### How the biaxial strain in the (111) plane controls the electronic permittivity of Li3Sb (Fm-3m)

For Li3Sb (Fm-3m), the electronic permittivity depends on the biaxial strain in the (111) plane. The aim is an electronic permittivity of 10.088, within 0.010. We calculate it with PBE in VASP. Calculations are available only at the following settings: -2.4, -1.2, 0, +1.2 and +2.4 %.

The first run, at 0 %, gives 10.182. So far the value is too high. To learn which way to go, we calculate at +1.2 % as well. This gives 10.250. A linear estimate from the last two results points to about −1.7 %. We take the closest setting, −1.2 %, and obtain 10.130. On a linear estimate, the target lies at about −2.0 %. The nearest setting we can use is −2.4 %. There the value is 10.095. This is within the tolerance. No further run is needed.